At which biaxial strain in the (001) plane does the band gap of HfZnCu2S4 (I-42m) come to 1.25 eV, within 0.01 eV? The search answers this with PBEsol calculations in the unnamed code. Calculations are available only at -0.8, 0, +0.8 and +1.6 %.

At 0 %, the first run gives 1.23 eV.

The value so far is below the target. The direction of change is not yet known. A second run at −0.8 % gives 1.25 eV.

This value is close enough to the target. The search is complete.